### Matching a target density among crystals that contain molybdenum

We search 11 crystals that contain molybdenum for one with a density of 5.2 g/cm³ within 0.3 g/cm³, calculating the density with PET-OMAD-S in UPET 0.3.1 for one candidate at a time. The table collects the mean atomic mass of the candidates, which we know before starting.

```
candidate               mean atomic mass (u)
Hf2TiMoC4 (C2/m)                        68.6
Mo3Sb7 (Im-3m)                         114.0
TiMoSi2Ge2 (C2)                         57.5
Ba3SrCa2Mo2O12 (P-4m2)                  48.2
Sr2ZnMoO6 (I4/m)                        43.3
Hf2TiMoN4 (P4mm)                        69.6
TaNbMo2 (P2/m)                         116.4
Hf5TiMo2N4 (C2)                         99.0
NbIr6Mo (P-6m2)                        167.8
ZrMoCN (P4/mmm)                         53.3
VMoS5 (I4mm)                            43.9
```

For crystals that contain molybdenum, earlier results link a higher mean atomic mass to a higher density in most cases, which directs the search.

The first candidate, Hf2TiMoC4, gives 10.3 g/cm³.

Being above the target, this points to a crystal with a lower mean atomic mass, and VMoS5, at 43.9 u, yields 2.5 g/cm³.

A linear estimate from the last two points suggests a mean atomic mass near 52.4 u. The closest remaining candidate is ZrMoCN, at 53.3 u, giving 8.0 g/cm³.

The straight line through the last two results meets the target at a mean atomic mass of about 48.5 u, so Ba3SrCa2Mo2O12, with 48.2 u, comes next. It gives 5.6 g/cm³.

Search terminated without result. From the results so far and the search rule, the sought crystal should have a mean atomic mass between 43.9 u and 48.2 u. None of the untried candidates falls in this interval. Closest value obtained: 5.6 g/cm³, for Ba3SrCa2Mo2O12.